**Locating the pressure that gives SiPbP2 (P3m1) a chosen volume per atom**

Target: a volume per atom of 22.684 Å³ for SiPbP2 (P3m1), within 0.200 Å³. The setting varied is pressure, and each run uses LDA in VASP 6.6.1. Calculations are restricted to 0, 2, 4 and 8 GPa, with no values in between.

The first run, at 2 GPa, gives 23.780 Å³. Because pressure lowers the volume per atom, a value that is too high points towards 4 GPa. That setting yields 22.735 Å³. This is within the tolerance, so the search ends.